Candidates from a set of 11 crystals of space group I4/mmm that contain bismuth are calculated one at a time with r2SCAN+rVV10 in VASP, until one shows a band gap of 0.232 eV within 0.030 eV. All crystal structures are relaxed beforehand with r2SCAN.

Each candidate's mean atomic mass, known in advance, appears in the table below.

```
candidate,mean atomic mass (u)
La2BiO2,103.8
Bi2SeO2,105.8
K5Sr2Bi3,99.8
Na5Sr2Bi3,91.7
Sr4Bi2O,112.1
Rb5Sr2Bi3,123.0
HgBi3,206.9
BaRh2Bi2,152.2
Cs5Sr2Bi3,146.7
Sr2Bi,128.1
La2Bi,162.3
```

Among crystals of space group I4/mmm that contain bismuth, a higher mean atomic mass mostly goes with a smaller band gap in earlier results. We use this trend to choose the next candidate. We start with Na5Sr2Bi3, whose band gap comes out at 0.403 eV. This is too high, so we turn to a crystal with a higher mean atomic mass: Bi2SeO2, with 105.8 u, gives 0.795 eV. Here Bi2SeO2 breaks the expected trend, ending further from the target, and mean atomic mass therefore cannot decide alone. The search continues. To bring the value down, we select Cs5Sr2Bi3, whose mean atomic mass of 146.7 u is higher, and obtain 0.221 eV. This crystal is the one sought, and the search ends.